Which biaxial strain in the (001) plane gives LaYAl2O6 (Imm2) a mean nearest-neighbour distance of 1.999 Å, to within 0.001 Å? We find out by calculating with PBE in VASP 6.6.1. We can only run calculations at 0, +0.5, +1 and +1.5 %, so those are the settings we have to work with.

Our first try is at +1 %, and it comes out at 2.005 Å.

Right now we are too high. Here the physics helps: stretching a crystal usually moves its atoms apart. That points us to 0 %, which gives 1.998 Å.

That is within the tolerance, so we stop here after two runs.